## Which of the crystals that contain cadmium reaches a given minimum direct gap

Which of 9 crystals that contain cadmium has a minimum direct gap of 0.828 eV, within 0.030 eV? This is answered by calculating the minimum direct gap of one candidate at a time, with B3LYP in PySCF. The crystal structures had been relaxed with PBEsol before these calculations were made.

Each candidate's mean atomic mass was available from the start and is listed below.

```
candidate	structure	mean atomic mass (u)
CdHg2Se3	Imm2	125.1
CdHg2Te3	Imm2	149.4
Cd2HgTe3	P3m1	134.7
ZnCdSe2	P3m1	83.9
HgCdTe2	P3m1	142.1
Cd2TeS	P3m1	96.1
Y2CdSe4	P3m1	86.6
Cd2TeSe	P3m1	107.8
CdO	wurtzite	64.2
```

Within crystals that contain cadmium, previous results show an opposite trend between the two properties: as the mean atomic mass increases, the minimum direct gap mostly decreases. The next candidate is chosen with this in mind.

The search begins with CdHg2Te3, which gives 0.773 eV. To bring the result up, the search picks a crystal with a lower mean atomic mass: HgCdTe2 (142.1 u). It gives 0.813 eV. This crystal meets the target of 0.828 eV, which ends the search.